For Nb2CN (Amm2), the share of C replaced by Si is to be found at which the lattice parameter b comes to 2.962 Å ± 0.004 Å. Each setting is calculated with r2SCAN in VASP 6.6.1. We can perform runs at 0, 33.3, 66.7 and 100 %, but at no other settings.

The first run, at 0 %, gives 3.006 Å.

The value obtained at the extreme setting used first is too high. This leaves only the settings on one side to be examined, beginning with 33.3 %, for which the calculation gives 2.986 Å.

A linear estimate from the last two points puts the target near 73 %, so the run is made at 66.7 %, the closest setting available, and gives 2.960 Å.

This value satisfies the tolerance, so the protocol stops at this point.